## A search among crystals of three elements for a chosen mean nearest-neighbour distance

We search 9 crystals of three elements for a crystal whose mean nearest-neighbour distance is 1.834 Å to within 0.040 Å. Each candidate is calculated separately with PBEsol, using the unnamed plane-wave code. Each candidate is listed with its mean atomic mass, which is known beforehand.

| candidate | mean atomic mass (u) |
|---|---|
| La4Se3S (Pm-3m) | 103 |
| Ta3GeO8 (I-42m) | 62 |
| W4SiGe7 (Imm2) | 106 |
| InFe3Co4 (Pmmm) | 65 |
| MgMoO4 (I4_1/a) | 31 |
| Cd6SeS5 (P-62m) | 76 |
| BaSrTe2 (P4/mmm) | 120 |
| YAgSi (P-62m) | 75 |
| HfMnGe (P-62m) | 102 |

Among crystals of three elements, a higher mean atomic mass has mostly gone with a larger mean nearest-neighbour distance in earlier results. This guides which candidate to try next. Starting with Ta3GeO8, we obtain 1.970 Å. The result lies above the target, so we pick MgMoO4, whose mean atomic mass of 31 u is lower. Its result is 1.858 Å. That is within the tolerance, so the search ends with this crystal.